Task: find which of 11 films that contain scandium has an electron affinity of 3.709 eV, within 0.100 eV. The electron affinity is calculated for one candidate at a time with HSE06 in VASP 6.6.1. Crystal structures come from a prior relaxation with LDA. The table lists the band gap for each candidate, taken from earlier calculations.

| candidate | crystal structure | film | band gap (eV) |
|---|---|---|---|
| Sc2AlN3(001) | Cmcm | 8.7 Å | 1.804 |
| YScAlN3(11-20) | P3m1 | 9.5 Å | 1.984 |
| ScIn3Te2S2(100) | – | 8 Å, S at the surface | 1.286 |
| Sc2InN3(11-20) | P3m1 | 3.4 Å | 2.349 |
| ScInN2(110) | P4/mmm | 9.0 Å | 1.086 |
| Cs2NaScF6(110) | Fm-3m | 12.1 Å | 7.792 |
| ScInCu2O4(11-20) | P-3m1 | 8.1 Å | 1.677 |
| ScIn3Te4(100) | I-42m | 12.4 Å | 0.727 |
| ScAlN2(11-20) | P-6m2 | 3.5 Å | 2.176 |
| Sc2GeTe2Se2(100) | Imm2 | 8.3 Å | 0.932 |
| ScIn3Te2Se2(100) | – | 8 Å, Se at the surface | 1.217 |

Within films that contain scandium, candidates with a larger band gap have mostly shown a smaller electron affinity in earlier results, which directs the selection.

Run 1: Sc2AlN3(001), giving 2.329 eV. Since the value is too low, the next candidate is ScIn3Te4(100), whose band gap is smaller (0.727 eV). Result: 4.462 eV. The linear estimate from the last two results is a band gap of about 1.107 eV. The closest candidate left is ScInN2(110), at 1.086 eV, which gives 3.118 eV. This is too low, so the next candidate has a smaller band gap: Sc2GeTe2Se2(100), with 0.932 eV. It gives 3.681 eV. With this crystal the target 3.709 eV is met, and the search ends after four runs.